This search covers 15 crystals of space group C2/m that contain nitrogen. The target is an effective electron mass of 0.196 mₑ, within 0.030 mₑ, calculated with r2SCAN in VASP 6.6.1 for one candidate at a time.

The table below lists the band gap for each candidate, taken from earlier calculations.

```
candidate	band gap (eV)
YAlGa6N8	0.6
InAlN2	2.1
YSc6InN8	0.8
ScIn2BN4	0.6
TaSN	1.3
Sc4Ga3N7	1.0
Sc4In3N7	1.3
Y2C3N6	2.8
Y2ScAl2InN6	1.5
Sc4Al3N7	0.8
Sc2C3N6	2.1
YSc2Al2N5	1.2
ZnH8Br2N4	5.0
Cd2HgC3N6	1.6
YScAlN3	0.8
```

Among crystals of space group C2/m that contain nitrogen, a larger band gap has in earlier results mostly gone with a larger effective electron mass. The search makes use of this.

The search begins with Sc4Ga3N7. Its effective electron mass is calculated as 0.468 mₑ. The result exceeds the target, so the search turns to a smaller band gap. With YAlGa6N8, whose band gap is 0.6 eV, the value is 0.217 mₑ. The crystal therefore meets the requirement, and the search stops after two runs.